We want a crystal among 9 crystals of three elements whose Young's modulus is 43.0 GPa to within 5.0 GPa. Each candidate is calculated separately with PET-OMat-S in UPET.

The table lists the mean nearest-neighbour distance of each candidate, taken from earlier calculations.

```
candidate	mean nearest-neighbour distance (Å)
Zn2SeS (P-4m2)	2.4020
Mg3AsH3 (Pm-3m)	2.4699
TaNbC2 (C2/m)	2.2298
Cu2PdRh3 (P-62m)	2.6664
NiIrGe2 (P2_1/m)	2.4380
Mg2ZnPd (P4/mmm)	2.7823
Sc3B5P8 (Pm)	2.0614
HfPdO3 (R-3)	2.0919
Na2LiSn (P6_3/mmc)	3.1147
```

Earlier calculations on crystals of three elements show mean nearest-neighbour distances and Young's moduli mostly moving in opposite directions: a larger mean nearest-neighbour distance tends to come with a lower Young's modulus. The search relies on this. The search starts with TaNbC2, which yields 426.8 GPa. To bring the value down, the next choice has a larger mean nearest-neighbour distance: Na2LiSn, with 3.1147 Å, giving 21.9 GPa. To raise the value, the next choice has a smaller mean nearest-neighbour distance: Mg2ZnPd, with 2.7823 Å, giving 71.7 GPa. No untried candidate has a mean nearest-neighbour distance between 2.7823 Å and 3.1147 Å, which is where the results and the search rule place the wanted crystal. The search therefore stops here. Of all results, the one for Na2LiSn came closest, with 21.9 GPa.